**The pressure needed for a given density of Mn3RhN (Pm-3m)**

At which pressure does the density of Mn3RhN (Pm-3m) reach 9.543 g/cm³, within 0.020 g/cm³? Calculations with LDA in VASP 6.6.1 answer the question. Calculations are available only at 0, 3, 6 and 12 GPa.

At 0 GPa, the first calculation gives 9.374 g/cm³.

So far the value is too low. It is known that pressure raises the density, and this points to 6 GPa as the next setting. The calculation there gives 9.535 g/cm³. Since the value is now within the tolerance, no further runs are needed. The search took two runs in all.